## Searching among crystals of the WC type for a chosen lattice parameter c

Which of 10 crystals of the WC type has a lattice parameter c of 2.522 Å, within 0.080 Å? To answer this, LDA calculations are run in the unnamed code on one candidate after another.

The known values of the mean atomic mass for the candidates are collected in the following table.

| candidate | mean atomic mass (u) |
|---|---|
| AlN | 20 |
| NbCu | 78 |
| VC | 31 |
| AlCu | 45 |
| WN | 99 |
| AuPt | 196 |
| MoP | 63 |
| TiCu | 56 |
| TaCu | 122 |
| TaC | 96 |

Earlier results for crystals of the WC type indicate that a higher mean atomic mass mostly goes together with a larger lattice parameter c. The choice of candidates was based on this.

Starting with TaC, the calculated lattice parameter c is 2.842 Å. This is too high, so a crystal with a lower mean atomic mass is tried next: NbCu, whose mean atomic mass is 78 u. It gives 4.562 Å. The calculation for NbCu departs from the expected trend and moves away from the target. This indicates that other factors besides the mean atomic mass play a part. The search continues with the remaining candidates. Since the result lies above the target, the next candidate should have a lower mean atomic mass. This is AlN, with 20 u, and its calculation gives 2.547 Å. With this result the search is complete: this crystal is the one that was looked for, and it took three runs to find it.